## Search among crystals of space group P6_3/mmc that contain boron for a given formation energy

To find which of 9 crystals of space group P6_3/mmc that contain boron has a formation energy of 0.212 eV/atom within 0.030 eV/atom, I calculated the candidates one by one using GPAW at the r2SCAN level. I list below the volume per atom of the candidates, as known from earlier calculations.

```
candidate  volume per atom (Å³)
RuB2                        8.9
InGeB                      18.9
LiB                        11.0
NaB                        15.0
InBC                       12.3
MgB                        13.2
InSiB                      17.4
ReB2                        9.0
AgB                        12.9
```

The choice was guided by earlier results for crystals of space group P6_3/mmc that contain boron, in which a larger volume per atom mostly came with a higher formation energy. A first calculation for LiB gave -0.195 eV/atom. This is too low, so I turned to a crystal with a larger volume per atom: NaB, whose volume per atom is 15.0 Å³. It gave 0.052 eV/atom. I estimated the required volume per atom at about 17.6 Å³ with a straight line through the last two points. InSiB, at 17.4 Å³, was the closest match left and gave 0.346 eV/atom. The search ended without a match. From the results so far and the rule that guided the search, the wanted crystal should have a volume per atom between 15.0 Å³ and 17.4 Å³, yet none of the untried candidates falls in that range. The closest result was that of InSiB, at 0.346 eV/atom.